Which of 9 crystals that contain iron has a formation energy of -0.115 eV/atom, within 0.010 eV/atom? Candidates are calculated one after another with PBEsol in the unnamed plane-wave code.

Earlier calculations give the following values of mean nearest-neighbour distance for the candidates.

| candidate | mean nearest-neighbour distance (Å) |
|---|---|
| Fe3CoNi5Pt3 (Pmmm) | 2.5121 |
| KZr2FeO6 (Amm2) | 2.0656 |
| Fe7RhRe4Si4 (P-43m) | 2.4504 |
| GaFe2Si (P-6m2) | 2.3806 |
| MnFe2Co2Ni7 (P2/m) | 2.4417 |
| Fe2CoPd2 (I4mm) | 2.5234 |
| FeCu2Se2S (P3m1) | 2.2871 |
| Fe2SiGe (P-6m2) | 2.3745 |
| Al2Fe6C (P4/mmm) | 2.1500 |

In choosing among the candidates, use is made of the observation that, for crystals that contain iron, a larger mean nearest-neighbour distance mostly goes with a higher formation energy.

1. First, Fe2CoPd2 is calculated. Its formation energy is 0.016 eV/atom.
2. This is too high, so a crystal with a smaller mean nearest-neighbour distance is taken next: Fe3CoNi5Pt3, with 2.5121 Å. It gives -0.115 eV/atom.

This matches -0.115 eV/atom within the tolerance, so the search is concluded with this crystal.